### The density of states near the Fermi level of crystals with the cubic perovskite structure: finding a match to a target

Which of 9 crystals with the cubic perovskite structure has a density of states near the Fermi level of 0.57 states/eV per atom, within 0.04 states/eV per atom? The density of states near the Fermi level is calculated with r2SCAN+rVV10 in VASP, one candidate at a time. The crystal structures come from an earlier relaxation with PBEsol. The mean atomic mass of each candidate is already known:

| candidate | mean atomic mass (u) |
|---|---|
| NdNiO3 | 50 |
| NdVO3 | 49 |
| NdCrO3 | 49 |
| VPbS3 | 71 |
| NdIrO3 | 77 |
| NdCoO3 | 50 |
| NdMnO3 | 49 |
| VPbO3 | 61 |
| VPbSe3 | 99 |

For crystals with the cubic perovskite structure, earlier results link a higher mean atomic mass to lower values of density of states near the Fermi level in most cases, which guides the choice of candidate.

The search starts with NdMnO3: 1.41 states/eV per atom. The value is too high, so VPbS3 is tried next for its higher mean atomic mass of 71 u. It gives 0.57 states/eV per atom. Being close enough to 0.57 states/eV per atom, this crystal ends the search.